# Which of the crystals of space group P2_1 has the density we need

We are looking among 12 crystals of space group P2_1 for one with a density of 4.04 g/cm³, to within 0.20 g/cm³. Each candidate is calculated separately with SevenNet-0 in SevenNet 0.13.0. The candidates and their known mean atomic mass are listed in the table below.

| candidate | mean atomic mass (u) |
|---|---|
| PdRuGe2 | 88 |
| CoRuSn2 | 99 |
| Cs2GaBSe6 | 82 |
| Ru2SiGe | 76 |
| CoRuSi2 | 54 |
| VP2O7 | 22 |
| Co2As2PCl | 56 |
| Re2SiGe | 118 |
| GeSnO4 | 43 |
| ZrTiO4 | 34 |
| ZrTiS4 | 45 |
| ZrTiSe4 | 76 |

For crystals of space group P2_1, earlier results show a density that is mostly higher where the mean atomic mass is higher. We let this guide which candidate to try.

The first candidate is CoRuSn2. Its density comes out as 9.75 g/cm³. That is too high, so next we take a crystal with a lower mean atomic mass: ZrTiS4, whose mean atomic mass is 45 u. It gives 3.89 g/cm³. That is close enough to 4.04 g/cm³, and this crystal is the one we were after.